Using UPET 0.3.1 with PET-OMAD-S, I determine which of 14 crystals of four elements has a maximum zone-centre phonon frequency without LO shift of 161.53 cm⁻¹, to within 20.00 cm⁻¹, by calculating one candidate after another.

I use the known mean atomic mass of each candidate, given in this table:

```json
[
  {"candidate": "Zr2VCN2", "structure": "I4mm", "mean atomic mass (u)": 46},
  {"candidate": "TiCuRuW", "structure": "P4mm", "mean atomic mass (u)": 99},
  {"candidate": "CsKMgS2", "structure": "P-4m2", "mean atomic mass (u)": 52},
  {"candidate": "Ti6AlInC2", "structure": "P4/mmm", "mean atomic mass (u)": 45},
  {"candidate": "Zr2Nb2CN3", "structure": "P4mm", "mean atomic mass (u)": 53},
  {"candidate": "W3MoSi5Ge3", "structure": "P4mm", "mean atomic mass (u)": 84},
  {"candidate": "SiGeSnN4", "structure": "I2_12_12_1", "mean atomic mass (u)": 39},
  {"candidate": "Zn2HgTe2Se", "structure": "I-4m2", "mean atomic mass (u)": 111},
  {"candidate": "Bi2Sb2Te5Se", "structure": "Cm", "mean atomic mass (u)": 138},
  {"candidate": "La2ZnPd2Sn", "structure": "Pc", "mean atomic mass (u)": 112},
  {"candidate": "Mg2CdHgSe4", "structure": "Pmm2", "mean atomic mass (u)": 85},
  {"candidate": "Zr2AlRh4Bi", "structure": "R-3m", "mean atomic mass (u)": 104},
  {"candidate": "Ba2LaNbO6", "structure": "C2/m", "mean atomic mass (u)": 60},
  {"candidate": "Li2PbBiSb", "structure": "P4mm", "mean atomic mass (u)": 110}
]
```

Earlier results for crystals of four elements show that those with a higher mean atomic mass mostly have a lower maximum zone-centre phonon frequency without LO shift. I use this to guide the choice of the next candidate. Run 1: CsKMgS2, with a maximum zone-centre phonon frequency without LO shift of 277.22 cm⁻¹. The value is above the target. I move to Ba2LaNbO6, whose mean atomic mass is higher (60 u), and obtain 725.17 cm⁻¹. For Ba2LaNbO6, the value went the wrong way, contrary to the rule of thumb, so the mean atomic mass does not decide everything. I go on. With the result above the target, I go to a higher mean atomic mass and calculate Bi2Sb2Te5Se (138 u). It gives 153.38 cm⁻¹. With this crystal the target is met, and I end the search after three runs.